# Setting the minimum direct gap of SiC (zinc blende) by biaxial strain in the (110) plane

Using VASP at the r2SCAN+D3(BJ) level, we searched for the biaxial strain in the (110) plane giving SiC (zinc blende) a minimum direct gap of 5.01 eV, within 0.01 eV. Only -2.25, -1.5, -0.75 and 0 % can be used as settings for the runs.

Starting at 0 %, we obtain 5.07 eV. Starting from an extreme setting gave a value above the target. That leaves only the settings on one side, and -1.5 % comes next, at 4.91 eV. Drawing a straight line through the last two results suggests about -0.56 %. The nearest setting we can use is -0.75 %, giving 5.00 eV. That is within the tolerance of the target, so the search stops here.

The table below summarises each run in turn, in the order carried out.

```
strain (%),minimum direct gap (eV)
0,5.07
-1.5,4.91
-0.75,5.00
```